Among 9 films with (11-20) faces, we look for one with an electron affinity of 3.94 eV within 0.03 eV, calculating the electron affinity with LDA in GPAW for one candidate at a time. We use crystal structures that were relaxed beforehand with PBEsol. For each candidate, the band gap is already known from earlier calculations:

```
candidate       crystal structure                     film  band gap (eV)
ZnCdTe2(11-20)                R3m                    4.4 Å          2.284
CdHgSeS(11-20)                R3m                    4.2 Å          1.439
CdO(11-20)               wurtzite                    9.1 Å          0.533
GaN(11-20)                   R-3m                    9.4 Å          0.539
Al2O3(11-20)                  R-3                    9.6 Å          3.624
GaInSbP(11-20)               P3m1                    4.2 Å          1.343
ZnTe(11-20)              wurtzite                   10.7 Å          1.841
AlAuTe2(11-20)               P3m1                    8.8 Å          1.131
MgSiAs2(11-20)                  –  10 Å, As at the surface          0.392
```

The choice follows a trend from earlier results for films with (11-20) faces: where the band gap is larger, the electron affinity is mostly smaller.

The first candidate is ZnCdTe2(11-20), and its electron affinity comes out as 3.26 eV. The result is too low. A smaller band gap points to GaInSbP(11-20), with 1.343 eV, and the calculation gives 3.95 eV. The result matches the target within the tolerance, which identifies this crystal as the one sought.